Which of 11 crystals that contain oxygen has a band gap of 2.661 eV, within 0.100 eV? The band gap is calculated with LAK in VASP 6.6.1, one candidate at a time.

Earlier calculations give the mean nearest-neighbour distance of each candidate:

```
candidate   structure  mean nearest-neighbour distance (Å)
La2O3            Pbcn                                2.403
MgSn2O5          Cmcm                                2.015
AlBO3            R-3c                                1.492
NaLaHfTiO6      F-43m                                2.139
YScAl2O6        P-3m1                                1.929
La2ZnSiO6         R-3                                1.970
NaIO4          I4_1/a                                1.901
ZrGe2SnO6         R3m                                2.007
SiGeO4            I-4                                1.644
ScInO3           P3m1                                2.138
Ba2TaFeO6      P4/mmm                                2.165
```

Guiding the choice is a trend from earlier results for crystals that contain oxygen: those with a larger mean nearest-neighbour distance mostly have a smaller band gap.

The first candidate is Ba2TaFeO6, and its band gap comes out as 0.000 eV. Since the result falls short of the target, NaIO4 follows, with a smaller mean nearest-neighbour distance of 1.901 Å, and yields 2.724 eV. This is the crystal that was looked for. It meets 2.661 eV, and the search needed two runs.